The biaxial strain in the (10-10) plane at which SiO2 (P6_222) reaches a given minimum direct gap

The runs below search for the biaxial strain in the (10-10) plane that gives SiO2 (P6_222) a minimum direct gap of 7.78 eV, allowing 0.01 eV either way. They were done with HSE06@PBE in GPAW. The crystal structures had been relaxed with r2SCAN before these calculations were made. Within this data set, results can only be looked up at -2, -1, 0, +1 and +2 %.

The search starts at 0 %, where the result is 7.73 eV. The value is below the target, and a single run does not show the direction to take. A second run at -1 % gives 7.78 eV. Since this falls within the tolerance, the search is complete.